Using PET-OMat-S+D3(BJ) in UPET 0.3.1, we calculate the maximum zone-centre phonon frequency without LO shift of 8 crystals that contain indium one after the other until one reaches 611.80 cm⁻¹ within 20.00 cm⁻¹. Previous calculations provide the mean nearest-neighbour distance of all candidates, and the following table summarizes them.

| candidate | mean nearest-neighbour distance (Å) |
|---|---|
| AlGaIn2As4 (P-4m2) | 2.52 |
| AlInAsN3 (P2_1) | 1.91 |
| AlGa3In2N6 (P31m) | 1.96 |
| Ga3In2AsP4 (Imm2) | 2.43 |
| In5As4P (Cm) | 2.61 |
| Ga3In3Te4Se2 (Cm) | 2.63 |
| GaInS2 (P-3m1) | 2.45 |
| AlInS3 (Cm) | 2.40 |

The choice of the next candidate follows a trend seen in earlier results for crystals that contain indium: a larger mean nearest-neighbour distance mostly comes with a lower maximum zone-centre phonon frequency without LO shift.

1. The first candidate is Ga3In3Te4Se2, and its maximum zone-centre phonon frequency without LO shift comes out as 267.16 cm⁻¹.
2. Since the result falls short of the target, the next candidate has a smaller mean nearest-neighbour distance. We take AlInS3 (2.40 Å) and find 408.50 cm⁻¹.
3. The value lies below the target. We therefore choose AlGa3In2N6, with a smaller mean nearest-neighbour distance of 1.96 Å, and obtain 729.92 cm⁻¹.

This search does not reach its target of 611.80 cm⁻¹. After three runs, the results and the guiding rule confine the mean nearest-neighbour distance of the wanted crystal to values between 1.96 Å and 2.40 Å, a range that no untried candidate occupies. The value nearest to it is 729.92 cm⁻¹, obtained for AlGa3In2N6.